# Determination of the biaxial strain in the (0001) plane that sets the strain normal to the plane of WMoTe2Se2 (P3m1)

This section determines the biaxial strain in the (0001) plane for which WMoTe2Se2 (P3m1) has a strain normal to the plane of -0.463 %, with a tolerance of 0.100 %. The calculations were done with VASP 6.6.1 at the rev-vdW-DF2 level. Settings other than -2, -1, +1 and +2 % cannot be run.

The first run, at -2 %, gives 0.989 %. Given that the present value is too high and that a crystal that is stretched in a plane usually gets thinner across it, the appropriate next setting is -1 %. It gives 0.493 %. A straight line through the last two runs reaches the target at about +0.9 %. The nearest available setting is +1 %, which gives -0.462 %. The result is within the tolerance, so no further runs are needed. Total: three runs.